## Picking one of the crystals with the zinc-blende structure by its minimum direct gap

Using r2SCAN in the unnamed code, I went through 8 crystals with the zinc-blende structure one at a time to find one with a minimum direct gap of 4.0 eV, allowing 0.2 eV. For each candidate, the volume per atom from earlier calculations is shown in the table.

```
candidate  volume per atom (Å³)
InP                        25.8
CdS                        25.4
SiC                        10.3
InSb                       35.2
InAs                       28.5
BeSe                       17.2
KF                         25.3
BeTe                       22.6
```

Among crystals with the zinc-blende structure, earlier results showed volume per atom and minimum direct gap mostly moving in opposite directions: a larger volume per atom usually meant a smaller minimum direct gap. This guided the choice.

1. My first pick was SiC, with a result of 5.0 eV.
2. The result was above the target, so the next candidate needed a larger volume per atom. I chose BeSe (17.2 Å³), which gave 5.0 eV.
3. That was too high, so I took a crystal with a larger volume per atom next: BeTe, with a volume per atom of 22.6 Å³. It gave 4.0 eV.

The answer was BeTe, at 4.0 eV against a target of 4.0 eV, found after three runs.